**Determination of the strain along [1-100] under uniaxial stress at which NbN (WC type) attains a specified volume per atom**

The strain along [1-100] under uniaxial stress at which the volume per atom of NbN (WC type) reaches 10.824 Å³, within 0.009 Å³, is sought. It is determined by calculations with PBEsol in Quantum ESPRESSO. The available settings are restricted to 0, +1, +2 and +3 %.

A first calculation is made at +1 %, with the result 10.702 Å³.

The current value being too low, the next setting is taken on the side indicated by the fact that stretching a crystal usually gives it more volume. At +3 %, 10.825 Å³ is found.

The tolerance is met, and no further runs are needed. In all, two runs were made.